Crystals of space group P6_3/mmc that contain silicon: identification of a crystal with a target elastic constant C13

The task is to find which of 11 crystals of space group P6_3/mmc that contain silicon has an elastic constant C13 of 36.1 GPa, within 7.0 GPa. The elastic constant C13 is calculated for one candidate at a time with PBEsol in the unnamed code. Values of mean nearest-neighbour distance for each candidate, from earlier calculations, are listed below.

```
candidate  mean nearest-neighbour distance (Å)
Ta3SiC2                                 2.2668
Mn3Si                                   2.4703
Ti3SiC2                                 2.1904
Ta4SiC3                                 2.2503
Si                                      2.3477
HfTiSi                                  2.6576
CuAgSi                                  2.5434
LiLaSi                                  2.8076
V4SiC3                                  2.0882
MnAl2Si                                 2.4533
Mo3SiC2                                 2.2008
```

Earlier results for crystals of space group P6_3/mmc that contain silicon show that those with a larger mean nearest-neighbour distance mostly have a lower elastic constant C13. This guides the choice of candidates.

First run: Ta4SiC3, with an elastic constant C13 of 207.8 GPa. Since the value is above the target, LiLaSi is chosen next for its larger mean nearest-neighbour distance of 2.8076 Å. It yields 36.8 GPa. This meets the target of 36.1 GPa, so the search ends with this crystal after two runs.